# A search of crystals of space group C2/m for a chosen Debye temperature

Which of 12 crystals of space group C2/m comes to a Debye temperature of 398 K, give or take 20 K? To find out, MACE-MPA-0+D3(BJ) calculations in MACE are run for one candidate at a time.

The following table lists the candidates with the mean atomic mass of each, taken as known.

```
candidate	mean atomic mass (u)
AlIn2Cu3O6	45.3
Mg4ZnO5	24.3
Sr4MgZnB4O12	30.7
Sc2Se3	65.4
Mg4ZrTiO8	26.0
LiHf2BiO6	66.9
LaMg2TaO6	46.4
MgZn4O5	36.6
Y2Sc9GaN12	34.2
ScZn2Al2InO8	33.7
LaLuO3	72.4
Zn2GePb2O8	57.4
```

For crystals of space group C2/m, earlier calculations indicate that where the mean atomic mass is higher, the Debye temperature is mostly lower. This trend steers the search.

The search opens with ScZn2Al2InO8, for which the result is 580 K. As the result is too high, the search moves to a higher mean atomic mass and takes LaMg2TaO6 (46.4 u), which comes out at 397 K. The answer is therefore LaMg2TaO6, with 397 K, found in two runs.